To find out at which biaxial strain in the (0001) plane the density of ZrHfN2 (P-6m2) equals 10.092 g/cm³ to within 0.020 g/cm³, a series of PBE calculations was run in Quantum ESPRESSO. Only the settings 0, +0.8, +1.6 and +2.4 % were available for the runs.

Starting at +2.4 %, the calculation returns 9.972 g/cm³. Physics gives a clear hint here: stretching a crystal usually lowers its density. With the value too low, the next setting to try was +1.6 %, and it produced 10.101 g/cm³. This value is sufficiently close to the target, and so no further runs were needed.